Finding the biaxial strain in the (110) plane that gives InF3 (ReO3 type) the maximum zone-centre phonon frequency without LO shift I want

Which biaxial strain in the (110) plane brings the maximum zone-centre phonon frequency without LO shift of InF3 (ReO3 type) to 552 cm⁻¹, within 6 cm⁻¹, can be answered with PBE calculations in VASP, and that is what was done here. Runs are only possible at -3, -2, -1 and 0 %, so the answer has to come from one of those settings.

At 0 %, the first result is 516 cm⁻¹. The first run used the setting at the very end of the range, and its result was too low, so the search continued with the settings on the only side left, beginning with -1 %. It gave 552 cm⁻¹. That meets the target within the tolerance, so we can stop here.